The aim here is to find the biaxial strain in the (10-10) plane at which Al2GaInP4 (R3m) has a density of 3.240 g/cm³, to within 0.005 g/cm³, using GFN1-xTB in tblite. Runs are only possible at the following settings: -0.75, 0, +0.75 and +1.5 %.

At 0 %, the starting point, the result is 3.297 g/cm³.

So far the value is too high. Since stretching a crystal usually lowers its density, the next run moves to the side that this points to, with +1.5 %, and gives 3.237 g/cm³. This is close enough to the target of 3.240 g/cm³, within the tolerance, and the search ends after two runs.